### Thickness of a film with (100) faces needed for a given electron affinity in Ag3PS4 (Pmn2_1)

Calculations with r2SCAN, run in VASP 6.6.1, were used to find the thickness of a film with (100) faces that brings the electron affinity of Ag3PS4 (Pmn2_1) to 3.426 eV, allowing a deviation of 0.010 eV. Calculations for this entry are available only at 3.8, 7.5, 11.3 and 15.1 Å.

At 11.3 Å, the starting point, the calculation yields 3.644 eV. The value lies above the target. With only one point it is unclear in which direction to move, so the next run is at 15.1 Å. It gives 3.753 eV. That moved away from the target. Going to the other side, to 3.8 Å, gives 3.424 eV. With this the result falls inside the tolerance, so no further runs are needed.